## Finding the share of Ni replaced by Pd that gives Ni3Pt2 (C2/m) a chosen density

This example asks at which share of Ni replaced by Pd the density of Ni3Pt2 (C2/m) equals 14.6 g/cm³, to within 0.1 g/cm³. We answer it by calculations in UPET with PET-OMat-S. Calculations are available only at the following settings: 0, 33.3, 66.7 and 100 %.

We start at 33.3 % and obtain 14.8 g/cm³.

Too high, then. One result alone does not show the direction, so the next run is at 100 %. The result is 15.3 g/cm³.

Taking the last two runs and joining them with a straight line, we expect the target at roughly 7 %. The closest available setting, 0 %, gives 14.6 g/cm³.

With this, the target of 14.6 g/cm³ is met within the tolerance, and the search is complete.